Which of 12 crystals that contain germanium has a Young's modulus of 113.4 GPa, within 10.0 GPa? To answer this, we calculate the Young's modulus of one candidate after another with PBEsol in GPAW 26.7.0.

Earlier calculations provide the mean nearest-neighbour distance for every candidate. These values are collected below.

| candidate | mean nearest-neighbour distance (Å) |
|---|---|
| Cs3AgGe4 (Pmmn) | 2.94 |
| CoGe (CsCl type) | 2.50 |
| GeSiO3 (cubic perovskite) | 1.94 |
| HfGeN2 (P4/mmm) | 2.25 |
| CaMgHfGe2 (Cmmm) | 2.71 |
| SiGe2C5 (I-42m) | 1.73 |
| GeSb (rock salt) | 2.86 |
| Be2SiGeAs3P (P1) | 2.23 |
| CsGeI2F (P4/mmm) | 2.84 |
| SiGe7 (P-43m) | 2.43 |
| TiWSi2Ge2 (P4mm) | 2.66 |
| Ru4SiGe3 (R3) | 2.43 |

Earlier results for crystals that contain germanium show that those with a larger mean nearest-neighbour distance mostly have a lower Young's modulus. This guides the choice of the next candidate.

The search starts at CoGe, whose calculated Young's modulus is 100.3 GPa.

This is too low, so a crystal with a smaller mean nearest-neighbour distance is taken next: SiGe7, with a mean nearest-neighbour distance of 2.43 Å. It gives 120.3 GPa.

The value is within the tolerance of the target, and this crystal is the one sought.